Finding the pressure that gives Sr2TiSnO6 (P4/mmm) the wanted lattice parameter c

What we want is the pressure at which Sr2TiSnO6 (P4/mmm) has a lattice parameter c of 3.95 Å, give or take 0.01 Å. To find it, we run rigid-ion Morse calculations in LAMMPS 22 Jul 2025. Before guessing, remember that the setting can only be 0, 3, 6 and 9 GPa, because those are the runs we are able to do.

Starting with 0 GPa, the result is 4.02 Å. Here is the reasoning. The value is too high, and pressure usually shortens the lattice parameters. Following that, we pick 3 GPa and get 3.99 Å.

Drawing a straight line through these two points, the target falls at roughly 7.0 GPa. We go to 6 GPa, the closest setting we can use, and get 3.97 Å. If the change were linear, the target would be at about 9.0 GPa. Nearest to that is 9 GPa, and the run there gives 3.95 Å. That is within the tolerance, so we stop.